Finding the biaxial strain in the (11-20) plane that gives LiCoO2 (R-3m) a target density

A density of 5.223 g/cm³, within 0.006 g/cm³, is targeted for LiCoO2 (R-3m) by varying the biaxial strain in the (11-20) plane. All runs were made in VASP 6.6.1 with PBEsol. It should be kept in mind that calculations are possible at -1.5, -1, -0.5 and 0 % and at no other settings.

The first run, at 0 %, gives 5.149 g/cm³. The value so far is too low. Since stretching a crystal usually lowers its density, the next run uses -1 %, which gives 5.226 g/cm³.

That lies within the tolerance, and no further runs were needed. An interpolation between the calculated points places exactly 5.223 g/cm³ at roughly -0.961 %.